# Tuning the maximum zone-centre phonon frequency without LO shift of SiC (R3m) through the biaxial strain in the (0001) plane

Using r2SCAN in the unnamed plane-wave code, we seek the biaxial strain in the (0001) plane for which the maximum zone-centre phonon frequency without LO shift of SiC (R3m) comes to 959.3 cm⁻¹, allowing a tolerance of 2.0 cm⁻¹. Because the runs could be performed only at -1.6, -0.8, 0, +0.8 and +1.6 %, the search for the wanted value is restricted to these settings.

At -0.8 %, the initial run gives 971.6 cm⁻¹.

Since the value is too high and one point gives no direction, we try -1.6 % next, which yields 980.8 cm⁻¹.

Following a linear estimate of about +0.27 % from the last two runs, we take the closest available setting, 0 %, which gives 963.1 cm⁻¹.

Continuing in the same direction, a run at +0.8 % gives 955.3 cm⁻¹, since the last step had not gone far enough.

Neither 0 % nor +0.8 % meets the target within the tolerance, even though these neighbouring settings give results on either side of 959.3 cm⁻¹. The smaller deviation belongs to 0 %, which gives 963.1 cm⁻¹, while a straight line between the two results reaches the target near +0.39 %.